Using VASP 6.6.1 with r2SCAN, I went through 14 point defects in crystals that contain manganese one at a time to find one with a defect formation energy of 3.222 eV, within 0.200 eV. Earlier calculations give the maximum shift of a host atom of every candidate, listed below.

```
candidate,crystal structure,defect,max. shift of a host atom (Å)
MnSi,P2_13,"Si-on-Mn antisite, cell of 32 atoms",0.16
MnCO3,R-3c,"C vacancy, cell of 39 atoms",0.46
MnPtSb,half-Heusler,"Pt-on-Sb antisite, cell of 24 atoms",0.09
KMnBi,P4/nmm,"Mn vacancy, cell of 23 atoms",0.15
Mn2AlGaSn2,P4mm,"Ga vacancy, cell of 23 atoms",0.14
MnAuSn,half-Heusler,"Sn vacancy, cell of 23 atoms",0.04
MnB2,P6/mmm,"B vacancy, cell of 23 atoms",0.03
MnAl2O4,spinel,"Mn vacancy, cell of 27 atoms",0.16
MnAlGe,P4/nmm,"Al-on-Ge antisite, cell of 24 atoms",0.04
MnH4Cl2O2,C2/m,"Cu interstitial, cell of 37 atoms",1.07
MgMnO3,R-3,"Mg-on-Mn antisite, cell of 40 atoms",0.14
MnNiSb,half-Heusler,"Sb-on-Ni antisite, cell of 24 atoms",0.32
Ba3Mn2O8,R-3m,"O vacancy (5-fold site), cell of 25 atoms",0.85
MnPd,CsCl type,"Pd vacancy, cell of 31 atoms",0.08
```

Guide for the choice: in earlier results for point defects in crystals that contain manganese, those with a larger maximum shift of a host atom mostly also have a higher defect formation energy. The first run is for the Sb-on-Ni antisite in MnNiSb: 3.712 eV. The result is above the target, so the next candidate should have a smaller maximum shift of a host atom. The Si-on-Mn antisite in MnSi has 0.16 Å and comes out at 3.191 eV. That matches the target of 3.222 eV, and the search is done after two runs.